**Which biaxial strain in the (001) plane puts the band gap of AlInP2 (P-4m2) where we want it**

The question is at which biaxial strain in the (001) plane the band gap of AlInP2 (P-4m2) reaches 2.16 eV, within 0.01 eV. I answered it with G0W0@PBE calculations in ABINIT. The crystal structures were relaxed beforehand with PBEsol, not with the method used for these values. The settings available are -1.5, -1, -0.5 and 0 %. No other values can be run.

A first calculation at 0 % comes out at 2.24 eV. Too high on the first try, and that try was already at one end of the range. So the remaining candidates all lie on one side, and the next run uses -1 %, giving 2.15 eV. -1 % is the answer, with 2.15 eV, reached in two runs.